## The thickness of a film with (010) faces at which Ta2VC3 (Immm) reaches a target work function

This section searches for the thickness of a film with (010) faces that brings the work function of Ta2VC3 (Immm) to 3.59 eV, within 0.02 eV. All runs use PBEsol in GPAW. Our runs are limited to the settings 4.4, 6.5, 8.7 and 10.9 Å.

At 6.5 Å, our first run yields 3.73 eV.

Because the result is too high and one run gives no direction, we add a run at 10.9 Å, which yields 3.91 eV.

The last step goes in the wrong direction, so we try 4.4 Å, on the other side. This gives 3.59 eV.

Since the value is within the tolerance, the search ends.